## Finding a crystal with a target maximum lasting d-shell moment among crystals that contain titanium

The question is which of 12 crystals that contain titanium has a maximum lasting d-shell moment of 3.261 μB, within 0.070 μB. The maximum lasting d-shell moment was calculated for one candidate at a time, with PBEsol+DMFT in w2dynamics 1.1.5 on the bands of Quantum ESPRESSO 7.5. Before these calculations, the structures were relaxed with a different method, r2SCAN. The DMFT results are for the paramagnetic state at 600 K. Earlier calculations provide the maximum instantaneous d-shell moment for every candidate, as shown in the following table.

```
candidate              max. instantaneous moment of a d shell (μB)
TiSe (WC type)                                                1.62
Ti5S4 (I4/m)                                                  1.62
TiTaSi3Ge (C2)                                                1.63
Sr4TiRuO8 (Cmmm)                                              2.02
Ti4CN2 (I4/mmm)                                               1.55
TiFe2Si (Heusler)                                             1.60
TiRhAs (half-Heusler)                                         1.56
TiV3Mn8 (P-4m2)                                               2.03
Zr5TiO6 (P-6)                                                 1.43
TiMnInPt (F-43m)                                              3.47
ZrTi2NbN4 (P4/mmm)                                            1.59
Ti2Al (P6_3/mmc)                                              1.68
```

The choice of the next candidate is guided by earlier results for crystals that contain titanium, in which a larger maximum instantaneous d-shell moment mostly coincided with a larger maximum lasting d-shell moment. For the first candidate, Zr5TiO6, the maximum lasting d-shell moment comes out as 0.000 μB. That is too low, so the next candidate should have a larger maximum instantaneous d-shell moment: TiMnInPt, at 3.47 μB. It gave 3.293 μB. This is the crystal in question, and the search ends after two runs.